To determine which of 11 crystals of space group I-42m that contain arsenic has an elastic constant C11 of 74.4 GPa (tolerance 2.0 GPa), successive PBEsol calculations were performed in VASP, one candidate at a time. The mean nearest-neighbour distance of each candidate, as obtained in earlier calculations, appears in the table below.

| candidate | mean nearest-neighbour distance (Å) |
|---|---|
| Al4As3P | 2.41 |
| AlIn3As4 | 2.53 |
| ZnGa2SiAs4 | 2.40 |
| Ga4AsP3 | 2.36 |
| In2CdSiAs4 | 2.47 |
| In2CdSnAs4 | 2.63 |
| BeAl2SiAs4 | 2.33 |
| Al4AsP3 | 2.38 |
| Ga4SbAs2P | 2.42 |
| Al4SbAs2P | 2.44 |
| In4SbAs3 | 2.66 |

Among crystals of space group I-42m that contain arsenic, earlier results show that a larger mean nearest-neighbour distance generally goes with a lower elastic constant C11. This trend guided the choice of candidates.

Al4AsP3 was calculated first, with an elastic constant C11 of 122.8 GPa. Since the value was too high, In4SbAs3 was calculated next, its mean nearest-neighbour distance of 2.66 Å being larger. The result was 73.5 GPa. This crystal thus satisfies the target of 74.4 GPa and concludes the search.